# Finding the biaxial strain in the (010) plane that gives Ga2O3 (C2/m) a chosen mean nearest-neighbour distance

The task is to find the biaxial strain in the (010) plane at which Ga2O3 (C2/m) has a mean nearest-neighbour distance of 1.853 Å. A result within 0.002 Å counts. We use PBEsol in the unnamed code. The answer must come from the settings we can actually run. Those are -1.5, 0, +1.5 and +3 %, and only those.

We start at 0 %. The result is 1.867 Å. Physics tells us that stretching a crystal usually moves its atoms apart. The value is too high, so we step to -1.5 %. The result is 1.853 Å. This is close enough to the target of 1.853 Å. We stop here.